Out of 12 crystals that contain zinc we seek one whose density of states near the Fermi level is 0.302 states/eV per atom to within 0.020 states/eV per atom, computing the density of states near the Fermi level for one candidate at a time with PBE+D3(BJ) in GPAW 26.7.0. The volume per atom of each candidate is known from earlier calculations and is listed in the table below.

```
candidate           volume per atom (Å³)
Zn2N (R-3m)                       12.017
ZnAg (P4/mmm)                     15.258
KZn2Al2 (I4/mmm)                  21.372
ZnSe2 (CdI2 type)                 19.497
ZnAg (R-3m)                       15.483
Zn2Ga2Se5 (P-3m1)                 19.975
ZnCuCl4 (P-4m2)                   23.307
Zn2HgAsP (P4mm)                   20.840
ZnSiCS (R3m)                      15.383
ZnCuS2 (P-4m2)                    18.286
ZnAg2SiSe4 (P-3m1)                22.206
LiZnGe (P6_3mc)                   15.682
```

Among crystals that contain zinc, a larger volume per atom has mostly gone together with a higher density of states near the Fermi level in earlier results. The search uses this as a guide.

We start with Zn2N. Its density of states near the Fermi level comes out as 0.274 states/eV per atom. Since the value is too low, the next crystal should have a larger volume per atom. The choice is ZnAg (P4/mmm), at 15.258 Å³, and it yields 0.241 states/eV per atom. ZnAg (P4/mmm) takes the value further from the target, not closer, which shows that the volume per atom is only part of the picture. The search carries on. Because the last result falls short of the target, LiZnGe is taken next for its larger volume per atom of 15.682 Å³. Its result is 0.298 states/eV per atom. This crystal is the one that was looked for, so the search ends here.